Question: which strain along [110] under uniaxial stress gives SnO2 (rutile) a band gap of 0.603 eV, to within 0.005 eV? Runs with VASP at the BEEF-vdW level settle it. The possible settings are -0.8, 0, +0.8 and +1.6 %, and no others.

A first calculation at 0 % yields 0.637 eV. Since the value is too high and one run leaves the direction open, we test -0.8 % and get 0.674 eV. A linear estimate from the last two runs puts the target at about +0.74 %, so we run the closest setting, +0.8 %, and get 0.602 eV. The result is within tolerance, which ends the search after three runs.